# Finding a crystal with a set band gap among crystals of space group Cm

Among 8 crystals of space group Cm, we look for one with a band gap of 1.623 eV within 0.060 eV. HSE06+D3(BJ)-ATM calculations in the unnamed code handle one candidate after the other. The crystal structures come from an earlier relaxation with r2SCAN.

Below, we list the mean atomic mass that is already known for each candidate.

| candidate | mean atomic mass (u) |
|---|---|
| Ag10SbPS8 | 74.40 |
| Zn5HgSe2S4 | 67.81 |
| NbVO5 | 31.98 |
| AlGaIn2AsP3 | 61.77 |
| Mg3Zn2HgSe2S4 | 57.54 |
| Mg5HgSe2S4 | 50.69 |
| MgZnO2 | 30.42 |
| AlGaIn2Sb3As | 95.82 |

This trend holds for crystals of space group Cm in earlier results: as the mean atomic mass gets higher, the band gap mostly gets smaller. It guides which candidate comes next.

The first candidate is Zn5HgSe2S4, with a band gap of 1.925 eV. That is too high, so the next candidate has a higher mean atomic mass: Ag10SbPS8, at 74.40 u. It gives 1.681 eV. With this result inside the tolerance, the search is complete.